This search concerns ZrHfTiTe6 (P3m1): which biaxial strain in the (0001) plane gives an in-plane stress of -0.705 GPa, within 0.100 GPa? Each run is a PBE+D3(BJ) calculation in GPAW 26.7.0. We can only run the calculations at -1.5, -0.75, +0.75 and +1.5 %.

We start at +0.75 % and get 0.649 GPa.
The current value is too high. From physics, more stretching needs more tensile stress. That points us to -0.75 %, and the run gives -0.682 GPa.
That result is close enough to the target of -0.705 GPa, and we stop after two runs.